The question here is at which strain along [001] under uniaxial stress the density of ReW3S8 (Pmm2) reaches 7.536 g/cm³, within 0.010 g/cm³. We answer it with r2SCAN+D3(BJ)-ATM calculations in the unnamed code. Keep in mind that calculations can be run only at -2.4, -1.2, 0, +1.2 and +2.4 %, so the answer has to be one of these settings.

The search begins at 0 %, with a result of 7.584 g/cm³. The result so far is too high, and stretching a crystal usually lowers its density. On that basis the search continues with +2.4 %, which returns 7.481 g/cm³. A linear estimate from the last two runs puts the target near +1.1 %. We run at +1.2 %, the closest setting available, and get 7.534 g/cm³. Since this is within the tolerance, we stop here.